The task is to find, among 12 crystals of three elements, a crystal with a band gap of 3.550 eV to within 0.200 eV. Each candidate is calculated in turn with r2SCAN0 in VASP. All structures had previously been relaxed with PBE, a different method from the one used for the properties. Each candidate's mean atomic mass, already known, appears in the table below.

\begin{tabular}{lr}
\hline
candidate & mean atomic mass (u) \\
\hline
HfTiO4 (P-4m2) & 48 \\
CaTiO3 (R3m) & 27 \\
AlGaS3 (Cc) & 39 \\
CdSiN2 (P3m1) & 42 \\
TiSnO4 (Pnc2) & 38 \\
Ce3TiO8 (P4/mmm) & 50 \\
ScAlN2 (Pna2\_1) & 25 \\
Al3BN4 (Cmc2\_1) & 18 \\
LiNbO3 (R3c) & 30 \\
GaIn2N3 (P3m1) & 57 \\
ZnCdTe2 (P3m1) & 108 \\
SiSnC2 (P-4m2) & 43 \\
\hline
\end{tabular}

The choice of candidates was guided by earlier results for crystals of three elements, in which a higher mean atomic mass mostly came with a smaller band gap. Starting with CaTiO3, the calculated band gap is 4.919 eV. The value exceeds the target, so the next candidate has a higher mean atomic mass. This is HfTiO4, with 48 u, and it gives 4.976 eV. Against the rule of thumb, the step to HfTiO4 moved the result away from the target. The mean atomic mass is therefore not all that matters, and we carry on. With the result too high, the search moves to GaIn2N3, whose mean atomic mass of 57 u is higher, and obtains 1.854 eV. From the last two results, a linear estimate suggests a mean atomic mass of about 52 u. Among the remaining crystals, Ce3TiO8 (50 u) lies nearest and gives 3.499 eV. The search thus ends with this crystal as the one that was sought.